For TlSbO2 (P4mm), which biaxial strain in the (001) plane brings the mean nearest-neighbour distance to 2.2049 Å, give or take 0.0010 Å? We find out by running PBE+D3(BJ) in Quantum ESPRESSO. In this set of calculations, runs are possible at -2.25, -1.5, -0.75 and 0 % and nowhere in between.

The first run, at -2.25 %, gives 2.1976 Å. The current value is too low. From physics, stretching a crystal usually moves its atoms apart, so the search moves on to -1.5 %. The result is 2.2044 Å. That meets the target, so we stop after two runs.